We seek, among 13 crystals of space group F-43m, one whose bulk modulus is 84.98 GPa within 5.00 GPa, calculating the bulk modulus of one candidate at a time with PET-OMat-S in UPET. The volume per atom of each candidate is known from earlier calculations:

```
candidate  volume per atom (Å³)
BeWO4                     20.72
Fe2CoPb                   14.16
Ge7Sn8C                   28.12
MnCoRhGe                  13.03
LaScCrGa6                 19.01
LuYMgAl                   24.08
ZrTiIrMo                  16.65
ZnFeCo4S8                 15.62
HfNi4Sn                   13.66
ZnBe4Pd                    9.83
FeNi4GeO8                 10.35
CoCuAgMo                  13.78
ZrGaIr4                   16.76
```

In earlier results for crystals of space group F-43m, the bulk modulus is mostly lower where the volume per atom is larger. This is used to select among the candidates.

Starting with ZrTiIrMo, the bulk modulus comes out as 190.52 GPa.

Too high, so a crystal with a larger volume per atom is next: Ge7Sn8C, with volume per atom 28.12 Å³. It gives 49.49 GPa.

Estimate (straight line, last two results): volume per atom of 25.23 Å³. Remaining candidate closest to it: LuYMgAl, 24.08 Å³. Result: 54.03 GPa.

Too low. Next candidate, smaller in volume per atom: BeWO4 (20.72 Å³), with 81.86 GPa.

This crystal is the one sought, and the search ends.